A search of crystals that contain indium for a prescribed Debye temperature

The aim is to identify, among 14 crystals that contain indium, a crystal with a Debye temperature within 20.0 K of 431.6 K. The Debye temperature is obtained with MACE-MPA-0+D3(BJ) in MACE for a single candidate at a time. Earlier calculations provide the mean nearest-neighbour distance for every candidate. These values are given in the following table.

```
candidate	structure	mean nearest-neighbour distance (Å)
ScAl2Ga2In3O12	R3	1.957
Al3InO6	R3	1.897
ScIn3Cu4O8	C2/m	1.927
In5SbAs2P2	I-4m2	2.624
ScInCu2O4	P312	1.920
ScAlIn2O6	P-6m2	2.007
GaInCu2O4	P2/m	1.908
Al2GaInO6	P-3m1	1.920
YGaIn2O6	R3	2.073
Al3Ga2InAs2P4	P1	2.389
AlGaInAs3	P3m1	2.479
Al4InSb4P	I-4	2.531
AlIn7N8	Cm	2.078
GaInSb2	R3m	2.699
```

The selection is guided by a trend found earlier for crystals that contain indium: those with a larger mean nearest-neighbour distance tend to have a lower Debye temperature.

The first calculation concerns Al2GaInO6, and the result is 631.3 K. Since the value is too high, Al3Ga2InAs2P4 is calculated next, its mean nearest-neighbour distance (2.389 Å) being larger. The result is 383.2 K. A smaller mean nearest-neighbour distance is called for, as the last value was too low. For AlIn7N8, with a mean nearest-neighbour distance of 2.078 Å, the calculation gives 396.7 K. As the result falls short of the target, the next candidate should have a smaller mean nearest-neighbour distance. ScAlIn2O6, with 2.007 Å, gives 518.0 K. According to a linear estimate, a mean nearest-neighbour distance of approximately 2.058 Å should meet the target. The nearest of the remaining crystals is YGaIn2O6, whose mean nearest-neighbour distance is 2.073 Å, and the calculation gives 441.2 K. Its value lies within the tolerance, and this crystal is accordingly the one that was sought. The search required five runs.